The question here is what strain along [001] under uniaxial stress brings the band gap of BaSrZrSnO6 (F-43m) to 4.18 eV, to within 0.01 eV. Calculations with PBEsol in VASP answer it. Calculations were possible at -1.5, 0, +1.5 and +3 %, and at no other settings.

Starting at 0 % gives 4.28 eV. The value is above the target, but one run says nothing about the slope. A second run at +3 % gives 4.07 eV. The last two runs, joined by a straight line, hit the target at roughly +1.4 %. +1.5 % is the nearest setting I can use, and it gives 4.18 eV. Close enough to the target of 4.18 eV. Done after three runs.